Selection by net spin moment per atom among films with (010) faces

The aim is to find which of 8 films with (010) faces has a net spin moment per atom of 0.25 μB, within 0.04 μB. The net spin moment per atom is calculated for one candidate at a time with r2SCAN in VASP 6.6.1. The structures used here had been relaxed previously with a separate method, PBEsol.

The table below lists the density of states near the Fermi level of each candidate as obtained in earlier calculations.

```
candidate          crystal structure                     film  DOS within 0.2 eV of the Fermi level (states/eV per atom)
Zr2VN3(010)                     Immm                    4.5 Å                                                      0.439
Ir3Ru3Se2O10(010)                  –  10 Å, Se at the surface                                                      0.468
NbMnP(010)                      Pnma                    5.4 Å                                                      0.719
TiAl6Ni(010)                    C2/m                    3.9 Å                                                      0.509
NbVO4(010)                      Pmma                    7.8 Å                                                      0.339
Fe3Co2(010)                     Fmmm                    7.9 Å                                                      0.659
VMo2Si5Ge(010)                    Cm                    9.0 Å                                                      0.489
VGeSn(010)                      Fdd2                    6.7 Å                                                      0.794
```

Among films with (010) faces, earlier calculations indicate that those with a higher density of states near the Fermi level generally also have a larger net spin moment per atom, and the selection was made on this basis.

The first calculation, for NbMnP(010), yields a net spin moment per atom of 0.97 μB. Since the result is too high, TiAl6Ni(010) is chosen next for its lower density of states near the Fermi level of 0.509 states/eV per atom. Its calculated value is 0.21 μB. This crystal is therefore the one sought.